## Searching crystals that contain strontium for a given formation energy

The aim is to find, among 11 crystals that contain strontium, a crystal whose formation energy is -3.5244 eV/atom, to within 0.1000 eV/atom. Candidates are calculated one after the other using r2SCAN in VASP.

Below is the mean atomic mass of each candidate, known beforehand.

\begin{tabular}{lrr}
\hline
candidate & structure & mean atomic mass (u) \\
\hline
Ba2SrTi3O9 & Cmmm & 43 \\
Sr2IN & R-3m & 79 \\
SrCd2Ge2 & I4/mmm & 92 \\
Sr3Sn2O7 & Cmcm & 51 \\
Ba2Sr7 & P-3m1 & 99 \\
SrAgHS & P4/nmm & 57 \\
SrAg2S2 & P-3m1 & 73 \\
SrGe2 & CdI2 type & 78 \\
Ba2SrTeO6 & R-3 & 59 \\
SrHfO3 & Cmcm & 63 \\
SrSbH & R3m & 70 \\
\hline
\end{tabular}

In earlier results for crystals that contain strontium, the ones with a higher mean atomic mass mostly had a higher formation energy as well. This serves as a guide for the search.

1. Starting with SrSbH, the calculation gives -0.6771 eV/atom.
2. Too high. Moving to a lower mean atomic mass, the next choice is Ba2SrTi3O9 (43 u), which yields -3.4630 eV/atom.

So this is the crystal in question, and the search stops after two runs.